Which of the 11 films that contain sulfur has an ionisation energy of 5.25 eV, within 0.04 eV, is found by calculating candidates in turn with PBE+D3 in SIESTA. The structures used here are those relaxed with PBEsol.

From earlier calculations, the band gap of every candidate is known. The values are:

```
candidate          crystal structure    film  band gap (eV)
Cd5Te4S(11-20)                   R3m   6.8 Å           1.73
ZnCd3Se2S2(11-20)                R3m   4.1 Å           2.44
MgCdTeS(11-20)                  P3m1   4.3 Å           2.94
MgCd4Se4S(100)                  Imm2   6.4 Å           1.73
Rb2S(010)                       Pnma  10.1 Å           1.95
MgHg4S5(100)                   I-4m2   6.2 Å           1.29
MgZn3HgS5(11-20)                 R3m   3.9 Å           2.84
Hg5Te4S(100)                    Imm2   4.5 Å           1.73
MgZn3SeS3(010)                    Cm   5.8 Å           3.08
Zn5Se2S3(11-20)                  R3m   5.8 Å           2.81
Mg2Cd2HgS5(11-20)                R3m   8.2 Å           2.07
```

In earlier results for films that contain sulfur, the band gap and the ionisation energy mostly rise together: a larger band gap, a higher ionisation energy. This trend guides the search among the candidates.

MgZn3SeS3(010) is calculated first and gives 6.14 eV. Too high. Next is a crystal with a smaller band gap, namely ZnCd3Se2S2(11-20) (2.44 eV), which gives 5.94 eV. To lower the result, Mg2Cd2HgS5(11-20) is taken next, with a smaller band gap of 2.07 eV. It gives 5.85 eV. The last result is too high, so the next candidate has a smaller band gap: Cd5Te4S(11-20), with 1.73 eV. It gives 5.23 eV. This crystal meets the target 5.25 eV within the tolerance, so it is the one sought. The search ends after four runs.